My aim was a crystal with a band gap of 2.55 eV, within 0.20 eV, chosen from 10 crystals that contain oxygen. I calculated each candidate's band gap in turn with HSE06 in VASP. The structures themselves come from an earlier relaxation with PBEsol. Here is the mean atomic mass of each candidate, known in advance:

```
candidate  structure  mean atomic mass (u)
WTeO6         P4/mbm                  50.9
NaLiV2O6        C2/c                  22.8
Al2CO            R3m                  20.5
ZrSi2SnO8      I-4m2                  32.8
Al3InO6           R3                  29.2
Mg4SiSnO8      F-43m                  26.6
RuO2          rutile                  44.4
BaLaScO4        I4mm                  55.0
NbFeO4         I-4m2                  35.5
MgO        rock salt                  20.2
```

For crystals that contain oxygen, earlier results show a clear tendency: a higher mean atomic mass mostly comes with a smaller band gap. I let this guide the choice.

First up is WTeO6, with a band gap of 1.87 eV.

The value is too low, so the next candidate has a lower mean atomic mass: RuO2, at 44.4 u, giving 0.00 eV.

Against the rule of thumb, the result for RuO2 drifted away from the target. The mean atomic mass alone does not decide, and I went on. Falling short of the target, I turned to a crystal with a lower mean atomic mass, Al3InO6 at 29.2 u. It gives 5.46 eV.

Fitting a straight line to the last two results suggests a mean atomic mass of about 37.3 u. The nearest remaining candidate, NbFeO4 with 35.5 u, gives 2.66 eV.

This is the crystal I was looking for, and the search ends after four runs.